Target: an ionisation energy of 7.1 eV, within 0.1 eV. Candidates: 12 films that contain gallium. Method: PBEsol+D3(BJ) in SIESTA, one candidate at a time. The structures used here come from an earlier relaxation with PBEsol. The following table gives the known band gap of the candidates. All values are from earlier calculations.

| candidate | crystal structure | film | band gap (eV) |
|---|---|---|---|
| AlGa2Sb3(100) | Imm2 | 8.7 Å | 0.65 |
| Ga2AsP(11-20) | R3m | 5.9 Å | 0.23 |
| Al3GaInAs5(100) | Imm2 | 4.1 Å | 1.56 |
| GaInP2(100) | Pmn2_1 | 8.0 Å | 1.30 |
| InGaZnO4(11-20) | R3m | 5.0 Å | 1.22 |
| Ga3As2P(100) | Pmn2_1 | 4.0 Å | 1.68 |
| AlGaO3(11-20) | R3c | 4.9 Å | 2.02 |
| GaIn2P3(100) | I-4m2 | 10.1 Å | 0.89 |
| Al2GaIn2As5(11-20) | R3m | 8.3 Å | 1.13 |
| GaIn3N4(010) | Cm | 5.2 Å | 0.51 |
| Ga2O3(100) | C2/m | 17.9 Å | 2.13 |
| Ga2InSb2P(100) | I-4m2 | 4.3 Å | 0.41 |

For films that contain gallium, earlier results link the two properties. Those with a larger band gap mostly have a higher ionisation energy. The next candidate is chosen on this basis.

1. We start with Ga2InSb2P(100). It gives 4.5 eV.
2. This falls short. The next candidate, Ga2O3(100), has a larger band gap of 2.13 eV. Its result is 7.1 eV.

This crystal is the match. The search took two runs.